We want the biaxial strain in the (0001) plane at which the density of Gd2O3 (P-3m1) reaches 8.48 g/cm³, within 0.01 g/cm³, and we find it with r2SCAN calculations in VASP 6.6.1. Here the calculations cover -1, 0, +1 and +2 % and no other settings.

The first run, at +2 %, gives 8.35 g/cm³.

Right now we are too low. Here the physics helps: stretching a crystal usually lowers its density. That points us to +1 %, which gives 8.41 g/cm³.

A straight line through our last two results says about -0.2 %. We pick 0 %, the setting nearest to it, and get 8.48 g/cm³.

We are within the tolerance now, so we can stop. In total it takes three runs.